InN (wurtzite): the maximum zone-centre phonon frequency without LO shift as a function of the biaxial strain in the (0001) plane

The aim is to find the biaxial strain in the (0001) plane at which InN (wurtzite) has a maximum zone-centre phonon frequency without LO shift of 550.5 cm⁻¹, to within 0.7 cm⁻¹. Each run uses PBEsol in GPAW. The accessible settings are limited to 0, +0.5, +1 and +1.5 %.

The first run, at 0 %, gives 565.3 cm⁻¹.

A value too high at the extreme setting leaves settings on one side only. Of these, +0.5 % comes next. Its result is 560.2 cm⁻¹.

By a linear estimate from the two most recent runs, the target lies at about +1.45 %. At +1.5 %, the nearest available setting, the result is 550.6 cm⁻¹.

The search ends here, after three runs. The result is within the tolerance.